**Screening crystals of four elements for a given effective electron mass**

Among 14 crystals of four elements, which one comes to an effective electron mass of 0.475 mₑ, within 0.030 mₑ? To find out, r2SCAN calculations are run in VASP, one crystal at a time.

Earlier calculations give the following values of minimum direct gap for the candidates.

```
candidate	minimum direct gap (eV)
ScTlAg2S4 (I-4)	1.23
Y6ScInN8 (R-3m)	1.27
Y3Sc2AlN6 (Cm)	0.95
SrGeH2O4 (I-42d)	4.99
Hf2Al3C2N3 (Imm2)	0.55
LiMoBiO6 (Imma)	1.94
Cd2Ge2N3Cl3 (R3)	1.48
Ca2HgC3N6 (C2/m)	2.14
AlCdSbS (R3m)	0.64
GaInCdSe4 (I-4)	1.65
Cd6TeSeS4 (P3m1)	0.30
LaAl2BiO6 (P-3m1)	2.98
Ba3HfTiO7 (I4mm)	2.41
Y2Sc2InN5 (Immm)	1.14
```

Earlier results for crystals of four elements show that those with a larger minimum direct gap mostly have a larger effective electron mass. This guides the choice of the next candidate. First calculated: Y6ScInN8, giving 0.339 mₑ. That is below the target, so the next candidate has a larger minimum direct gap: GaInCdSe4, at 1.65 eV. It gives 0.153 mₑ. Contrary to the rule of thumb, GaInCdSe4 lands further from the target. The minimum direct gap is clearly not all that counts. We continue. Since the value lies below the target, we take LaAl2BiO6, whose minimum direct gap is larger at 2.98 eV. Its result is 0.484 mₑ. That matches the target 0.475 mₑ within the tolerance, and the search ends after three runs.